Calculations with PET-MAD-S 1.6 in UPET are used to find out at which strain along [1-100] under uniaxial stress the density of WSi2 (P6_222) equals 10.11 g/cm³, to within 0.01 g/cm³. Runs are available only at the following settings: -1.6, -0.8, 0, +0.8 and +1.6 %.

The first run, at +0.8 %, gives 9.97 g/cm³.
So far the value is too low. It is known that stretching a crystal usually lowers its density, and this points to −0.8 % as the next setting. The run there returns 10.07 g/cm³.
The last two results define a straight line that reaches the target at about −1.44 %. Since the closest setting available is −1.6 %, the next run uses it and gives 10.12 g/cm³.
This value matches 10.11 g/cm³ within the tolerance, which ends the search.